## Screening of crystals that contain silicon for a target effective hole mass

The task is to find, among 11 crystals that contain silicon, one with an effective hole mass of 0.782 mₑ within 0.080 mₑ. Candidates are calculated one by one with GLLB-SC in GPAW. The crystal structures were relaxed with PBEsol beforehand. Each candidate's minimum direct gap, as found in earlier calculations, appears in the table below.

| candidate | structure | minimum direct gap (eV) |
|---|---|---|
| ZnSiO3 | Imm2 | 4.6 |
| Si4GeC5 | I-4 | 3.2 |
| ZnCdSi2S6 | R3 | 2.9 |
| Si5GeN8 | Pm | 6.5 |
| Ge2SiN4 | R3m | 3.7 |
| HfSiO4 | I4_1/amd | 9.0 |
| Si3PbC4 | Amm2 | 1.9 |
| Hf2TiSiO8 | Cmm2 | 4.3 |
| Si9Ge | I-4 | 1.7 |
| MgSiN2 | Pna2_1 | 7.1 |
| Si7SnC8 | Pm | 2.8 |

Among crystals that contain silicon, a larger minimum direct gap has mostly gone with a larger effective hole mass in earlier results, and the search uses this as a guide. For the first candidate, Si5GeN8, the effective hole mass comes out as 1.180 mₑ. Since the value lies above the target, ZnSiO3 is chosen next for its smaller minimum direct gap of 4.6 eV. It yields 1.093 mₑ. The value is too high. With a smaller minimum direct gap of 3.7 eV, Ge2SiN4 is next and gives 0.953 mₑ. A straight line through the last two results puts the target at a minimum direct gap of about 2.6 eV. Of the crystals left, Si7SnC8 comes nearest (2.8 eV) and gives 0.730 mₑ. Its result meets the target of 0.782 mₑ within the tolerance, and the search among the crystals ends.